The goal is a mean nearest-neighbour distance of 2.375 Å for CaF2 (fluorite), within 0.002 Å. We vary the biaxial strain in the (001) plane and calculate each setting with WC in SIESTA 5.4.2. Only -1, 0, +1 and +2 % are available as settings for the runs.

The first run, at +1 %, gives 2.363 Å.

So far the result is too low. We know that stretching a crystal usually moves its atoms apart, so the next run uses +2 % and gives 2.375 Å.

The run at +2 % gives 2.375 Å and so meets the target of 2.375 Å.